The ionisation energy of AlInSbP (R3m) is to be brought to 5.32 eV, within 0.02 eV, by choosing the thickness of a film with (11-20) faces. PBE+D3(BJ) calculations in VASP are used. The calculations used structures relaxed beforehand with r2SCAN. The possible settings are 4.3, 6.5, 8.6 and 10.8 Å. Values between them were not calculated.

The search starts at 6.5 Å. This gives 5.08 eV.
The result is too low. A second run at 8.6 Å shows the direction. It gives 5.06 eV.
The step went the wrong way. At 4.3 Å, on the other side, the value is 5.31 eV.
The result lies within the tolerance. No further runs were needed.